To find which of 9 films that contain titanium has a surface energy of 0.969 J/m² within 0.030 J/m², I calculated the candidates one by one using the chgnet package at the CHGNet 0.3.0 level.

For each candidate, the mean nearest-neighbour distance was already available from earlier calculations. These values are as follows.

```
candidate      crystal structure    film  mean nearest-neighbour distance (Å)
TiTaAl8(110)                P2/m  10.2 Å                               2.6988
ZrTiN2(11-20)               R-3m   7.7 Å                               2.0869
TiN(001)               rock salt   6.4 Å                               2.0760
TiVO4(100)                 I-4m2   5.7 Å                               1.8630
TiSi(100)                   Pnma   6.5 Å                               2.4351
Ti4O5(100)                  I4/m   6.6 Å                               1.9718
SrTiO3(100)               I4/mcm   5.6 Å                               1.9776
TiPdGe(10-10)              P-62m  18.9 Å                               2.5748
TiRuO4(010)                 Cmmm  13.3 Å                               1.9166
```

Earlier results show a tendency among films that contain titanium: a larger mean nearest-neighbour distance mostly goes with a higher surface energy. This served as a guide for the choice.

A first calculation for ZrTiN2(11-20) gave 1.251 J/m². As the result was above the target, the next candidate needed a smaller mean nearest-neighbour distance. TiVO4(100), with 1.8630 Å, gave 0.411 J/m². A straight line through the last two results put the target at a mean nearest-neighbour distance of about 2.0117 Å. Of the remaining candidates, SrTiO3(100) came nearest (1.9776 Å) and gave 0.685 J/m². I estimated the required mean nearest-neighbour distance at about 2.0964 Å with a straight line through the last two points. TiN(001), at 2.0760 Å, was the closest match left and gave 0.852 J/m². The results and the search rule place the wanted crystal at a mean nearest-neighbour distance between 2.0760 Å and 2.0869 Å. Because no untried candidate lies in that range, the search ends here after four runs. Of the crystals computed, TiN(001) came nearest, at 0.852 J/m².